Among 9 crystals that contain oxygen, which one has a reflectance at 589 nm of 18.38 % to within 0.90 %? I find out by calculating candidates one by one with PBEsol, in GPAW. I list the band gap of each candidate as found in earlier calculations.

| candidate | band gap (eV) |
|---|---|
| Lu2NbVO8 (C2) | 2.593 |
| BaSrSb2O6 (Cm) | 0.812 |
| BaPdPb2O4 (I4/mmm) | 0.000 |
| Hf2FeNiO6 (R3) | 0.000 |
| TaAlPb2O6 (P4/mmm) | 1.389 |
| Mg4ZnCdO6 (P-3m1) | 2.211 |
| Bi2TeO6 (Cmce) | 1.310 |
| Zr3HfO8 (I-42m) | 4.086 |
| Co2NiCuO4 (P2/m) | 0.000 |

The choice is guided by a trend seen earlier for crystals that contain oxygen. Where the band gap is larger, the reflectance at 589 nm is mostly lower.

The first candidate is Co2NiCuO4, and its reflectance at 589 nm comes out as 45.37 %.

Since the result lies above the target, I choose a candidate with a larger band gap. It is Lu2NbVO8 (2.593 eV), and the result is 18.34 %.

This crystal fits 18.38 %, and it ends the search after two runs.